Out of 11 crystals of four elements, which has a volume per atom of 21.86 Å³, within 0.60 Å³? I computed candidates one after another with rSCAN in GPAW.

The table gives the mean atomic mass, known beforehand for all candidates.

\begin{tabular}{lr}
\hline
candidate & mean atomic mass (u) \\
\hline
Al2Ga2AsP3 (Pm) & 45.2 \\
Ga6SbAs2P3 (P3m1) & 65.2 \\
ScAl2GaN4 (P3m1) & 28.1 \\
InBPN (P3m1) & 42.7 \\
SrAl2B2S7 (R32) & 32.3 \\
ScCuTeS (Pmm2) & 67.0 \\
CuH4Cl2O2 (C2/m) & 18.9 \\
ZnGaInTe4 (I-4) & 108.6 \\
Al2GaAs2P (P3m1) & 50.8 \\
CsYNi4As4 (C2/m) & 75.6 \\
AlGa2BN4 (Pm) & 29.2 \\
\hline
\end{tabular}

Among crystals of four elements, those with a higher mean atomic mass have mostly had a larger volume per atom in earlier results. That guides which candidate to try.

1. Starting with ScAl2GaN4: 11.66 Å³.
2. Fell short. Next, ScCuTeS, whose mean atomic mass is higher at 67.0 u, gives 21.66 Å³.

So this one matches 21.86 Å³, and the search ends here.